This search asks which of 12 crystals of two elements has a maximum zone-centre phonon frequency without LO shift of 253.56 cm⁻¹, within 20.00 cm⁻¹. We calculate the maximum zone-centre phonon frequency without LO shift with r2SCAN in the unnamed plane-wave code, one candidate at a time.

The table below shows the mean nearest-neighbour distance of each candidate, as found in earlier calculations.

| candidate | mean nearest-neighbour distance (Å) |
|---|---|
| SnO2 (P6_222) | 1.925 |
| TaMn2 (P6_3/mmc) | 2.483 |
| Cu3Pt (Cu3Au type) | 2.605 |
| ZnS (P3m1) | 2.333 |
| HgF2 (fluorite) | 2.402 |
| HfS2 (Fd-3m) | 2.549 |
| CuAu (P4/mmm) | 2.694 |
| In2Ag (antifluorite) | 2.864 |
| NiAs (NiAs type) | 2.429 |
| PtRu (P4/nmm) | 2.651 |
| IrGe (C2/m) | 2.498 |
| NiB (Cmcm) | 1.934 |

Earlier results for crystals of two elements show that those with a larger mean nearest-neighbour distance mostly have a lower maximum zone-centre phonon frequency without LO shift. This guides the choice among the candidates. First, we calculate In2Ag and obtain 128.12 cm⁻¹. Too low, so we choose CuAu, whose mean nearest-neighbour distance is smaller at 2.694 Å. Its result is 191.42 cm⁻¹. A linear estimate through the last two results gives a mean nearest-neighbour distance of about 2.527 Å for the target. HfS2, at 2.549 Å, comes closest among those left and yields 335.15 cm⁻¹. From a straight line through the last two points, the target lies at a mean nearest-neighbour distance near 2.631 Å. The nearest remaining crystal, PtRu at 2.651 Å, returns 241.60 cm⁻¹. That matches the target of 253.56 cm⁻¹ within the tolerance, and the search ends after four runs.